### Finding a crystal with a set band gap among crystals of four elements

Search over 15 crystals of four elements for a band gap of 6.6 eV, to within 0.2 eV. Calculations: r2SCAN0 in VASP 6.6.1, one crystal at a time. Structures were relaxed beforehand with PBEsol. The mean atomic mass of each candidate is already known:

```json
[
  {"candidate": "Ba2HfTiO6", "structure": "Fm-3m", "mean atomic mass (u)": 60},
  {"candidate": "GaInSbAs", "structure": "P2", "mean atomic mass (u)": 95},
  {"candidate": "HfTi2Si3O12", "structure": "P1", "mean atomic mass (u)": 31},
  {"candidate": "Ba4SiGe3O12", "structure": "P1", "mean atomic mass (u)": 49},
  {"candidate": "La2ZnSnO6", "structure": "R-3", "mean atomic mass (u)": 56},
  {"candidate": "AlAuTeS", "structure": "I2_12_12_1", "mean atomic mass (u)": 96},
  {"candidate": "CaLiGaAs2", "structure": "P3m1", "mean atomic mass (u)": 53},
  {"candidate": "HfTiGe2O8", "structure": "C2/m", "mean atomic mass (u)": 42},
  {"candidate": "Cs6CuAuO2", "structure": "P-6m2", "mean atomic mass (u)": 109},
  {"candidate": "Ba4Si3GeO12", "structure": "P1", "mean atomic mass (u)": 45},
  {"candidate": "LaScAl2O6", "structure": "R32", "mean atomic mass (u)": 33},
  {"candidate": "Sc2GeTe2Se2", "structure": "C2", "mean atomic mass (u)": 82},
  {"candidate": "LiTa2AgO6", "structure": "R3", "mean atomic mass (u)": 57},
  {"candidate": "Ca2HfSnO6", "structure": "Amm2", "mean atomic mass (u)": 47},
  {"candidate": "Ba2SrTi3O9", "structure": "Pm", "mean atomic mass (u)": 43}
]
```

Earlier results for crystals of four elements show that those with a higher mean atomic mass mostly have a smaller band gap. Used this to choose the next candidate.

For Ba2SrTi3O9, taken first, the calculated band gap is 4.6 eV. Going to a lower mean atomic mass because the value is too low: HfTi2Si3O12, mean atomic mass 31 u, result 7.0 eV. The last two results, joined by a straight line, meet the target at a mean atomic mass of about 33 u. Of the remaining crystals, LaScAl2O6 (33 u) is closest. It gives 6.7 eV. This crystal meets the target of 6.6 eV. Search ended after three runs.